Which of 12 point defects in crystals that contain oxygen has a change in volume per atom of -1.4 %, within 0.1 %? The change in volume per atom is calculated with PBEsol+U in SIESTA, one candidate at a time. Known distance to the site's neighbours of the candidates, from earlier calculations:

```
candidate	crystal structure	defect	mean distance to neighbours (Å)
Li4H3BrO3	P2_1/m	6.25% Co	2.1209
RhAgO2	R-3m	25% Mn	2.0085
ZrHf2TiO8	Pmm2	12.5% N	2.0951
Li2Ti6O13	C2/m	7.69% N	2.0733
WO3	P6/mmm	16.7% Mn	1.8932
NiMoO4	P2/c	Cu-doped, cell of 24 atoms	2.0641
ZnSnO3	R-3	Fe-doped, cell of 40 atoms	1.9933
Mg2SnO4	spinel	V-doped, cell of 28 atoms	1.8377
InCuO2	P6_3/mmc	Co-doped, cell of 32 atoms	1.9613
LaCuO2	R-3m	Zn-doped, cell of 32 atoms	1.8711
TiO2	I4_1/amd	Al-doped, +2.4% biaxial strain in the (001) plane, cell of 24 atoms	1.7723
CdTiO3	R-3	16.7% N	2.0192
```

In earlier results for point defects in crystals that contain oxygen, those whose distance to the site's neighbours is larger mostly have a larger change in volume per atom. The selection follows this rule, restricted to point defects in crystals that contain oxygen. First candidate: V-doped Mg2SnO4, giving -2.2 %. Too low: the search moves to a larger distance to the site's neighbours, choosing WO3 with 16.7% Mn (1.8932 Å). The result is -1.4 %. This matches the target of -1.4 % within the tolerance, so the crystal is the one looked for.